This section describes a search among 9 crystals of space group Im-3m that contain cobalt for a lattice parameter a of 5.5902 Å, with a tolerance of 0.0200 Å. Calculations are performed with PBEsol in the unnamed code, one candidate at a time. For all candidates, the mean atomic mass is available in advance, as listed below.

\begin{tabular}{lr}
\hline
candidate & mean atomic mass (u) \\
\hline
HfV3Co4 & 70.88 \\
Hf3VCo4 & 102.77 \\
MnFe4Co3 & 56.89 \\
Hf4Co7Ge6 & 91.90 \\
Fe4Co3Pt & 74.41 \\
Fe4Co3Ni & 57.36 \\
Al4Co3Ni & 42.93 \\
Al4CoNi3 & 42.87 \\
Mn3AlCo4 & 53.44 \\
\hline
\end{tabular}

Candidates are selected using a trend found in earlier results for crystals of space group Im-3m that contain cobalt: those with a higher mean atomic mass mostly have a larger lattice parameter a.

The search starts with HfV3Co4, which gives 5.8601 Å. The last result exceeds the target. A candidate with a lower mean atomic mass is therefore calculated: Fe4Co3Ni (57.36 u), which yields 5.5999 Å. The search ends here, since this crystal reaches the target of 5.5902 Å within the tolerance after two runs.